We have been determining, by calculation with PBEsol in Quantum ESPRESSO, which pressure gives MgZn3Se2S2 (P3m1) a band gap of 1.89 eV to within 0.02 eV. The set of settings we were able to run comprises 0, 2, 4 and 8 GPa and nothing else.

The first run, at 0 GPa, gave 1.69 eV. After the first run, made at an extreme of the range, came out too low, the direction of the search was fixed, and the following run at 4 GPa produced 1.89 eV. The result matches the target of 1.89 eV within the tolerance, and with two runs made the search was finished.